To find a crystal with a maximum zone-centre phonon frequency without LO shift of 263 cm⁻¹, within 20 cm⁻¹, among 10 crystals that contain silver, we calculate the maximum zone-centre phonon frequency without LO shift of the candidates one by one, with PBEsol in GPAW 26.7.0.

The following table shows the mean atomic mass, which is known for every candidate.

<table>
<tr><th>candidate</th><th>structure</th><th>mean atomic mass (u)</th></tr>
<tr><td>AgAsO3</td><td>R3m</td><td>46.2</td></tr>
<tr><td>AgAuI2</td><td>R3m</td><td>139.7</td></tr>
<tr><td>Cs2NaAgF6</td><td>Fm-3m</td><td>51.1</td></tr>
<tr><td>Ag2Se</td><td>Pn-3m</td><td>98.2</td></tr>
<tr><td>LaAg</td><td>CsCl type</td><td>123.4</td></tr>
<tr><td>CdAg2SiS4</td><td>I-42m</td><td>60.6</td></tr>
<tr><td>AgW3</td><td>Fm-3m</td><td>164.8</td></tr>
<tr><td>Sr2AgPtAs2</td><td>P-6m2</td><td>104.7</td></tr>
<tr><td>TlAgI2</td><td>P4/mmm</td><td>141.5</td></tr>
<tr><td>AlAgSeS</td><td>I2_12_12_1</td><td>61.5</td></tr>
</table>

Earlier results for crystals that contain silver show that those with a higher mean atomic mass mostly have a lower maximum zone-centre phonon frequency without LO shift, and this guides the choice.

The first candidate is Cs2NaAgF6, and its maximum zone-centre phonon frequency without LO shift comes out as 426 cm⁻¹.

Since the value is too high, we pick a candidate with a higher mean atomic mass. That is Ag2Se, at 98.2 u, which yields 275 cm⁻¹.

So this is the crystal in question, and no further candidates need to be checked.